## Matching a target maximum zone-centre phonon frequency without LO shift among crystals that contain tungsten

We look for a maximum zone-centre phonon frequency without LO shift of 481.3 cm⁻¹, within 30.0 cm⁻¹, among 14 crystals that contain tungsten. Each candidate is calculated in turn with MACE-MPA-0 in MACE.

For each candidate, the volume per atom is already available from earlier work. The table lists them.

| candidate | structure | volume per atom (Å³) |
|---|---|---|
| TaWMo2P4 | Pmm2 | 14.46 |
| Ti3W2Si3 | P6_3/mcm | 15.28 |
| RuWN | I-4m2 | 11.68 |
| TaCuWMo3 | R3m | 15.78 |
| VW4Si9Ge | I4mm | 13.59 |
| GaWP | C2 | 14.31 |
| WSi3O8 | Pmm2 | 9.16 |
| WTeO6 | Pmma | 14.24 |
| Hf5WN6 | P4/mmm | 11.44 |
| TaW | Cmmm | 16.99 |
| ZrWSi | Ima2 | 16.49 |
| WTeO6 | Cmmm | 15.31 |
| NbW | Cmmm | 17.01 |
| NbW3Si8 | Cmmm | 13.68 |

In previous results for crystals that contain tungsten, the maximum zone-centre phonon frequency without LO shift is mostly lower when the volume per atom is larger. That trend guides which candidate to try.

The search begins with GaWP, whose maximum zone-centre phonon frequency without LO shift is 316.3 cm⁻¹.

Since the value lies below the target, we take VW4Si9Ge, whose volume per atom is smaller at 13.59 Å³. Its result is 405.1 cm⁻¹.

The value falls short, so the next choice is RuWN, with a smaller volume per atom of 11.68 Å³. It comes out at 471.5 cm⁻¹.

That matches the target 481.3 cm⁻¹ within the tolerance, and the search ends after three runs.